Finding the strain along [010] under uniaxial stress that gives W4MoC5 (Cm) the wanted volume per atom

The task is to determine the strain along [010] under uniaxial stress that brings the volume per atom of W4MoC5 (Cm) to 10.075 Å³ ± 0.009 Å³, by calculations with PBEsol in GPAW. Only the settings -3, -2, -1 and 0 % can be computed.

The search begins at 0 %, which gives 10.257 Å³. It is established that stretching a crystal usually gives it more volume. With the value so far too high, the search continues at -1 %. The result is 10.195 Å³. By a linear estimate from the two most recent runs, the target lies at about -2.9 %. At -3 %, the nearest available setting, the result is 10.078 Å³. The target was 10.075 Å³. This result is within the tolerance, so no further run is needed.